# Screening crystals that contain carbon by minimum direct gap

The search is for a crystal among 13 crystals that contain carbon whose minimum direct gap is 1.58 eV, within 0.10 eV. Candidates are calculated one at a time with LDA in CP2K 2026.2. The geometries come from an earlier relaxation with PBE. Below, each candidate is listed with its mean atomic mass, which is already known.

```
candidate          mean atomic mass (u)
SiC4 (R3m)                        15.23
Si3SnC4 (P3m1)                    31.38
Si6GeC7 (I-4m2)                   23.23
CO2 (P4_12_12)                    14.67
Si2SnCO8 (C2)                     26.24
Si3PbC4 (P3m1)                    42.44
TiSiC2 (P3m1)                     24.99
SiC (P3m1)                        20.05
Si6SnC7 (R3m)                     26.52
GeC4 (R3m)                        24.13
ZrSiC2 (Cm)                       35.83
SiC (zinc blende)                 20.05
Al2CO (P-6m2)                     20.49
```

Earlier results for crystals that contain carbon show that those with a higher mean atomic mass mostly have a smaller minimum direct gap. This relation guides the choice among the candidates.

The search starts with SiC4, which gives 2.65 eV.

Since the value is too high, Al2CO is chosen next for its higher mean atomic mass of 20.49 u. It yields 1.67 eV.

It is thus the crystal that was looked for.